For InClO (single layer), the question is what biaxial strain in its plane gives an electron affinity of 5.746 eV, within 0.020 eV. Runs at different settings were calculated in SIESTA with optB88-vdW. It should be kept in mind that runs are possible only at -1.2, 0, +1.2 and +2.4 %.

The value at 0 %, the first setting tried, is 5.475 eV. This is lower than the target. To see which direction helps, a second run is made at +1.2 %, with a result of 5.603 eV.

The last two results suggest, using a straight line, that the target lies at about +2.5 %. The run at +2.4 %, the nearest available setting, gives 5.739 eV. Since this lies within the tolerance, no further runs are needed.